This brief searches 10 crystals that contain gallium for one whose effective hole mass is 0.22 mₑ, to within 0.04 mₑ. Each candidate is calculated in turn with r2SCAN, using VASP. For each candidate, the band gap is already available from earlier calculations.

```
candidate   structure  band gap (eV)
Ga2BP3           Imm2            1.0
Ga3AsP2         I-4m2            1.7
Mg2GaIn3O8       R-3m            2.6
Al3Ga2InN6         Cm            2.5
Ga3As2P          Imm2            1.4
YGaO3            Pnma            4.7
AlGaB2N4         P3m1            4.1
Zn2GaAgS4      Pmn2_1            2.2
Ga4InSb4P         I-4            0.5
Ga5InAs5P          Cm            0.9
```

Earlier results for crystals that contain gallium show that those with a larger band gap mostly have a larger effective hole mass. This guides the choice of candidates.

Calculating Mg2GaIn3O8 first gives an effective hole mass of 1.36 mₑ. The result lies above the target. The next candidate therefore has a smaller band gap: Ga4InSb4P, at 0.5 eV, which gives 0.08 mₑ. A linear estimate from the last two results places the target near a band gap of 0.7 eV. The closest remaining candidate is Ga5InAs5P (0.9 eV), which yields 0.12 mₑ. A linear estimate based on the last two results points to a band gap of about 1.9 eV, and Ga3AsP2, the nearest remaining candidate at 1.7 eV, yields 0.19 mₑ. That matches the target of 0.22 mₑ, so this is the crystal that was sought.